Target: a density of 6.04 g/cm³ for GeSnTe2 (P4/mmm), within 0.02 g/cm³. To get there, the biaxial strain in the (001) plane is changed and each run is calculated in GPAW 26.7.0 with r2SCAN. We can set up runs at 0, +1, +2 and +3 % and at no other setting.

First run at 0 %: 6.32 g/cm³.

Stretching a crystal usually lowers its density. With the value too high, that points to +1 % as the next setting. Result: 6.19 g/cm³.

A straight line through the last two runs reaches the target at about +2.2 %. The nearest available setting is +2 %, which gives 6.08 g/cm³.

The last step went the right way but not far enough. Further on, at +3 %, the value is 5.96 g/cm³.

Between +2 % and +3 % the result passes 6.04 g/cm³, yet both miss the tolerance. There is no setting in between. Best available: +2 %, giving 6.08 g/cm³. By a straight line between the two, the target would be reached at roughly +2.3 %.